### Identification of a crystal with a prescribed formation energy among crystals that contain titanium

Calculations with r2SCAN in GPAW are used to find, among 8 crystals that contain titanium, a crystal whose formation energy equals -0.675 eV/atom to within 0.090 eV/atom. Only one candidate is calculated at a time.

The candidates are listed below together with their mean atomic masses, which are known in advance.

| candidate | mean atomic mass (u) |
|---|---|
| ZrTiN (Pmn2_1) | 51.0 |
| TiZnRh2 (Heusler) | 79.8 |
| Ti3VWSi3 (P6_322) | 57.8 |
| YTiAl2O6 (R3) | 28.7 |
| TiTaC (P3m1) | 80.3 |
| Ti2TaVSi4 (Pmmm) | 55.0 |
| Ti6VSiC4 (P-6m2) | 34.5 |
| TiSi2O6 (C222) | 22.2 |

Candidates were chosen with reference to earlier results for crystals that contain titanium, which show that a higher mean atomic mass mostly goes with a higher formation energy.

Starting with YTiAl2O6, a value of -3.272 eV/atom is obtained. With the result below the target, TiZnRh2 is selected next for its higher mean atomic mass of 79.8 u. This yields -0.854 eV/atom. As the value falls short of the target, a candidate with a higher mean atomic mass is chosen, namely TiTaC (80.3 u), which yields -0.714 eV/atom. This crystal is thus the one sought, and no further candidates were calculated. In total, three runs were made.